Goal: find which of 10 films that contain aluminium has an ionisation energy of 5.32 eV, within 0.07 eV. Candidates are calculated one at a time with HSEsol in VASP. All calculations use structures relaxed with PBEsol.

Earlier calculations have already provided the band gap of every candidate:

| candidate | crystal structure | film | band gap (eV) |
|---|---|---|---|
| AlN(110) | rock salt | 7.2 Å | 1.91 |
| AlGaCu2O4(001) | Pnnm | 4.4 Å | 2.26 |
| ScAl2Ga3N6(10-10) | P31m | 14.5 Å | 3.58 |
| Y2ScAlO6(11-20) | – | 8 Å, O at the surface | 5.17 |
| Al3Ga2As3P2(100) | Imm2 | 7.9 Å | 1.73 |
| AlGaPN(11-20) | P3m1 | 7.0 Å | 2.10 |
| ScZnAlO4(11-20) | R3m | 4.9 Å | 4.04 |
| AlSb(110) | zinc blende | 6.5 Å | 0.27 |
| Ga3AlN4(010) | Cm | 4.7 Å | 2.68 |
| Al4SbAs2P(11-20) | R3m | 10.2 Å | 0.98 |

In earlier results for films that contain aluminium, the ionisation energy is mostly higher where the band gap is larger. This is used to pick candidates.

Run 1, AlGaCu2O4(001): 5.57 eV. This is too high, so next is a crystal with a smaller band gap: Al3Ga2As3P2(100), with 1.73 eV. It gives 5.79 eV. The result for Al3Ga2As3P2(100) runs against the rule of thumb, showing that band gap is not the only factor. We continue. Since the value is too high, we pick Al4SbAs2P(11-20), whose band gap is smaller at 0.98 eV. The result is 5.45 eV. The last two results, joined by a straight line, point to a band gap near 0.69 eV. Among those left, AlSb(110) at 0.27 eV is closest, and it gives 5.30 eV. This crystal is therefore the one looked for. Search complete after four runs.